The maximum zone-centre phonon frequency without LO shift of crystals of space group P4/mmm and the choice of a crystal

Here the search runs over 10 crystals of space group P4/mmm. The aim is a maximum zone-centre phonon frequency without LO shift of 241.20 cm⁻¹, within 8.00 cm⁻¹, and each candidate is calculated separately with LDA in CP2K 2026.2.

Earlier calculations give the mean nearest-neighbour distance of every candidate. These values are collected in the following table.

| candidate | mean nearest-neighbour distance (Å) |
|---|---|
| Al3Co | 2.493 |
| Ge2TeSe | 2.856 |
| FeNi | 2.443 |
| YScAs2 | 2.768 |
| CdSnTeSe | 2.947 |
| HgGeTeSe | 2.872 |
| SnPb3Te3Se | 3.068 |
| YInP2 | 2.743 |
| YScN2 | 2.318 |
| Cd2TeS | 2.854 |

For crystals of space group P4/mmm, previous results indicate that the mean nearest-neighbour distance and the maximum zone-centre phonon frequency without LO shift tend to move in opposite directions, those with a larger mean nearest-neighbour distance mostly having a lower maximum zone-centre phonon frequency without LO shift. We use this to pick candidates.

The search starts with HgGeTeSe. Its maximum zone-centre phonon frequency without LO shift is 141.39 cm⁻¹.

This is too low, so the next candidate should have a smaller mean nearest-neighbour distance: YInP2, with a mean nearest-neighbour distance of 2.743 Å. It gives 286.67 cm⁻¹.

The two latest results, taken on a straight line, point to a mean nearest-neighbour distance of roughly 2.783 Å. We choose YScAs2, whose mean nearest-neighbour distance of 2.768 Å is the nearest remaining, and obtain 244.49 cm⁻¹.

This is the crystal we sought: YScAs2, with 244.49 cm⁻¹, found after three runs.